Which pressure gives CoRuMo4 (R-3m) a mean nearest-neighbour distance of 2.464 Å? A deviation of up to 0.001 Å is accepted. The mean nearest-neighbour distance is calculated with PBEsol in VASP. Calculations can be done for 0, 1.5, 3 and 6 GPa and for no other setting.

We start at 0 GPa and get 2.470 Å. Current value: too high. Because pressure usually brings the atoms closer together, we move to 1.5 GPa. Result: 2.464 Å. This is within the tolerance. The search ends.